Target: a mean nearest-neighbour distance of 2.546 Å for TaNbAsP (Cm), within 0.001 Å. Calculations with r2SCAN in VASP 6.6.1 search over shear strain between [100] and [010]. Only the settings 0, +1.5, +3 and +4.5 % are available for runs.

The search starts at +4.5 % and gets 2.539 Å. The first run sat at the edge of the settings and fell short. Only one side is left to try. +1.5 % comes next and yields 2.554 Å.

A straight line through the last two runs reaches the target at about +3.1 %. The nearest available setting, +3 %, gives 2.546 Å. This is within tolerance of the target, 2.546 Å, and the search ends after three runs.

All runs, in the order made:

| strain (%) | mean nearest-neighbour distance (Å) |
|---|---|
| 4.5 | 2.539 |
| 1.5 | 2.554 |
| 3 | 2.546 |